This search covers 12 crystals that contain nitrogen. The target is a minimum direct gap of 2.28 eV, within 0.10 eV, calculated with PBE in CP2K for one candidate at a time. The structures used were those relaxed previously with PBEsol, a separate method. The table below gives the known mean atomic mass of every candidate.

<table>
<tr><th>candidate</th><th>structure</th><th>mean atomic mass (u)</th></tr>
<tr><td>NbN</td><td>I4_1md</td><td>53.46</td></tr>
<tr><td>Al5Ga3N8</td><td>Pm</td><td>28.51</td></tr>
<tr><td>ScAlN2</td><td>Pm</td><td>24.99</td></tr>
<tr><td>YAlIn2N4</td><td>I4/mmm</td><td>50.19</td></tr>
<tr><td>SiGe5N8</td><td>R-3m</td><td>35.95</td></tr>
<tr><td>Y2Ga3InN6</td><td>P31m</td><td>48.82</td></tr>
<tr><td>Y2AlGaN4</td><td>P3m1</td><td>41.32</td></tr>
<tr><td>Ge2SiN4</td><td>Imma</td><td>32.77</td></tr>
<tr><td>Sc4Al3N7</td><td>Immm</td><td>25.63</td></tr>
<tr><td>Al2InN3</td><td>Cmc2_1</td><td>35.13</td></tr>
<tr><td>AlBN2</td><td>Pmc2_1</td><td>16.45</td></tr>
<tr><td>Y2ScGaN4</td><td>R3m</td><td>43.56</td></tr>
</table>

Among crystals that contain nitrogen, a higher mean atomic mass has in earlier results mostly gone with a smaller minimum direct gap. The search makes use of this.

1. First, Y2AlGaN4 is calculated, giving 1.94 eV.
2. The result falls short of the target, so the search turns to a lower mean atomic mass. With SiGe5N8, whose mean atomic mass is 35.95 u, the value is 2.20 eV.

This lies within the tolerance of the target, and the crystal is the one looked for. The search ends after two runs.